For CdO (rock salt), the strain along [001] under uniaxial stress that gives a mean nearest-neighbour distance of 2.34 Å within 0.01 Å is determined with optB88-vdW, using VASP. Calculations can be carried out at -4.5, -3, -1.5 and 0 % and at no other settings.

The search is started at 0 %, where 2.38 Å is obtained.
The value obtained so far is too high. Since stretching a crystal usually moves its atoms apart, −3 % was run next, and 2.31 Å was obtained.
The last two runs, joined by a straight line, point to about −1.7 %. The nearest setting that can be used is −1.5 %, where 2.34 Å is found.
With this, 2.34 Å is reached within the tolerance, and no further setting is tried.